This section asks what pressure brings the lattice parameter a of GaBN2 (P-62m) to 4.9248 Å. A tolerance of 0.0005 Å applies, and the calculations use r2SCAN+rVV10 in VASP 6.6.1. Calculations are available only at 0, 0.5, 1 and 2 GPa.

The first setting tried is 0 GPa. It gives 4.9277 Å. Because pressure usually shortens the lattice parameters, the search can respond to a value that is too high in a definite way. It continues with 1 GPa. That run gives 4.9226 Å.

The last two runs define a straight line that meets the target at roughly 0.57 GPa. The setting 0.5 GPa lies closest to this. It gives 4.9250 Å. This lies within the tolerance of the target, and the search ends.